# A screen of crystals that contain silicon by formation energy

The goal was to find, among 13 crystals that contain silicon, a crystal with a formation energy of −2.30 eV/atom, give or take 0.10 eV/atom. Candidates were calculated one by one with PBEsol in VASP 6.6.1. Previous calculations supplied the starting point, namely the mean nearest-neighbour distance of each candidate, listed here.

| candidate | structure | mean nearest-neighbour distance (Å) |
|---|---|---|
| Pd6Pt2Si7Ge | Pm | 2.43 |
| Si3Ge5 | R3m | 2.40 |
| ZrSiGe2O8 | Cmm2 | 1.85 |
| Ti3Mo3Si5 | Cm | 2.39 |
| Ta3Si5 | P4/mmm | 2.72 |
| Nb3Pd4WSi4 | Pm | 2.48 |
| Ba3NbGa3Si2O14 | P321 | 1.86 |
| NiPd2WSi2 | P3m1 | 2.52 |
| ZnSi2SnO7 | C2 | 1.70 |
| Zr2TiTaSi4 | Pmmm | 2.62 |
| Si3SnO8 | P-4m2 | 1.64 |
| LaNi2Si3 | P6/mmm | 2.52 |
| Ti2WMoSi8 | C222 | 2.50 |

For crystals that contain silicon, earlier results suggested that a larger mean nearest-neighbour distance usually meant a higher formation energy, so the search followed that lead. The calculation for LaNi2Si3, the first candidate, gave −0.69 eV/atom. Too high, and the search moved to a smaller mean nearest-neighbour distance, choosing ZrSiGe2O8 (1.85 Å), which gave −2.36 eV/atom. With that result, the search had found its crystal after two runs.